Question: which biaxial strain in the (001) plane brings the mean nearest-neighbour distance of TaAlO4 (C2/m) to 1.842 Å, within 0.002 Å? We use PBE calculations in CP2K to find out. You can run the calculation at -3.6, -2.4, -1.2 and 0 %, but at no other setting.

Run 1 is at 0 %. We get 1.870 Å.

The current value is too high. Because stretching a crystal usually moves its atoms apart, the next setting is −2.4 %. This run gives 1.843 Å. We are close enough to 1.842 Å now, so we stop. In total we made two runs.